We searched 11 crystals that contain chromium for a mean nearest-neighbour distance of 2.5182 Å (within 0.0300 Å). The mean nearest-neighbour distance of each candidate was computed in turn with PBE in the unnamed plane-wave code. The mean atomic mass of each candidate is already available, as the following table shows.

```
candidate  structure  mean atomic mass (u)
CrAs            Pnma                    63
NbCr2RuC2       P4mm                    54
VCrCd2Pt2        R3m                   120
KCr2As2       I4/mmm                    59
NbCr2RuN2       P4mm                    54
VCrSe4          Imma                    70
Hf2CrWN2        P4mm                   103
ZrCr3N4         Cmmm                    38
Cr7W6           R-3m                   113
ZrTi3CrN5       I4mm                    36
RbYCr2O6      P4/mmm                    37
```

For crystals that contain chromium, earlier results indicate that the mean nearest-neighbour distance is mostly larger where the mean atomic mass is higher. We rely on this when choosing candidates.

For ZrCr3N4, the first candidate, we obtain 2.1031 Å. Being below the target, this calls for a candidate with a higher mean atomic mass. VCrSe4, at 70 u, gives 2.5008 Å. The result falls within the tolerance, so this is the crystal the search was after.